The question was which of 9 crystals that contain carbon came to a minimum direct gap of 1.72 eV, within 0.10 eV. Candidates were calculated one after the other with HSE03 in VASP. The crystal structures had been relaxed with PBE before these calculations. Candidates, with their mean atomic mass already known:

<table>
<tr><th>candidate</th><th>structure</th><th>mean atomic mass (u)</th></tr>
<tr><td>GeSiC2</td><td>P6_3mc</td><td>31.2</td></tr>
<tr><td>TiSi2C3</td><td>P6_3mc</td><td>23.3</td></tr>
<tr><td>TiSiC2</td><td>P6_3mc</td><td>25.0</td></tr>
<tr><td>HfSiC2</td><td>P6_3mc</td><td>57.6</td></tr>
<tr><td>ZrSiC2</td><td>P6_3mc</td><td>35.8</td></tr>
<tr><td>SnC</td><td>P6_3mc</td><td>65.4</td></tr>
<tr><td>ZrSi2C3</td><td>P6_3mc</td><td>30.6</td></tr>
<tr><td>Li4SiCO6</td><td>C2</td><td>13.7</td></tr>
<tr><td>SiC</td><td>R3m</td><td>20.0</td></tr>
</table>

Among crystals that contain carbon, a higher mean atomic mass had mostly gone with a smaller minimum direct gap in earlier results. The search was steered by this.

Run 1 was on Li4SiCO6. The minimum direct gap came to 5.26 eV. To bring the value down toward the target, a higher mean atomic mass was tried: HfSiC2, at 57.6 u, which gave 1.62 eV. The value fell within the tolerance, so the search ended with this crystal.